Among 9 films that contain niobium, one is sought whose density of states near the Fermi level equals 0.331 states/eV per atom to within 0.020 states/eV per atom. Calculations with PBE in Quantum ESPRESSO are made for a single candidate at a time. The mean nearest-neighbour distance of each candidate is known from earlier calculations and is listed below.

| candidate | crystal structure | film | mean nearest-neighbour distance (Å) |
|---|---|---|---|
| ZrNb3C4(11-20) | R-3m | 4.8 Å | 2.1832 |
| HfNbCN(110) | P4/mmm | 9.0 Å | 2.1635 |
| NbPdSi(001) | Pnma | 7.5 Å | 2.5316 |
| Nb2SiC(110) | P4/mmm | 9.7 Å | 2.2860 |
| Nb3AsP2(010) | Imm2 | 15.2 Å | 2.5160 |
| NbV(010) | Cmmm | 18.6 Å | 2.6593 |
| TiNbO4(100) | I-4m2 | 5.9 Å | 1.9101 |
| Ti2NbN3(001) | I4/mmm | 6.5 Å | 2.0928 |
| NbB(001) | Cmcm | 4.8 Å | 2.0662 |

The choice is guided by earlier results for films that contain niobium, in which a larger mean nearest-neighbour distance usually accompanies a higher density of states near the Fermi level. The search starts with Ti2NbN3(001), which gives 0.358 states/eV per atom. With the value above the target, a candidate with a smaller mean nearest-neighbour distance is needed, and NbB(001) (2.0662 Å) gives 0.400 states/eV per atom. The result for NbB(001) moved away from the target, against the rule of thumb, so the mean nearest-neighbour distance is evidently not the only factor. The search continues. Since the result is above the target, TiNbO4(100) is chosen next for its smaller mean nearest-neighbour distance of 1.9101 Å. Its result is 0.319 states/eV per atom. This meets the target of 0.331 states/eV per atom to within tolerance, and the search among the crystals ends.